Setting the density of Si5Ge (P3m1) by means of biaxial strain in the (0001) plane

This section looks for the biaxial strain in the (0001) plane that gives Si5Ge (P3m1) a density of 2.856 g/cm³, within 0.007 g/cm³. All runs use MS2 in GPAW 26.7.0. Calculations are available only at 0, +0.75, +1.5 and +2.25 %.

At 0 %, the first run gives 2.876 g/cm³. A result that is too high calls for a change of setting. The change is chosen because stretching a crystal usually lowers its density. +1.5 % is taken next. It yields 2.808 g/cm³. By a straight line through the last two results, the target lies at about +0.44 %. Of the available settings, +0.75 % is nearest. It yields 2.841 g/cm³. 0 % and +0.75 % are neighbouring settings. The target of 2.856 g/cm³ lies between their results. Neither result is within the tolerance. The closer one is +0.75 %, with 2.841 g/cm³. A straight line between the two results reaches the target at about +0.43 %.